To find the biaxial strain in the (001) plane at which In6IrSi2O8 (Fm-3m) has a density of 6.85 g/cm³ (within 0.01 g/cm³), I ran SevenNet-0 calculations in SevenNet. Runs are restricted to the following settings: -3.6, -2.4, -1.2 and 0 %.

Starting at 0 %, the result is 6.65 g/cm³. So far the value is too low. The next setting follows from the fact that stretching a crystal usually lowers its density, which points to -1.2 %. Its result is 6.71 g/cm³.

A linear estimate from the last two points puts the target near -4.0 %. The closest setting that can be run is -3.6 %, and it gives 6.85 g/cm³. With this result inside the tolerance, the search is complete after three runs.

Below is each run in turn, in the same order as in the text above.

| strain (%) | density (g/cm³) |
|---|---|
| 0 | 6.65 |
| -1.2 | 6.71 |
| -3.6 | 6.85 |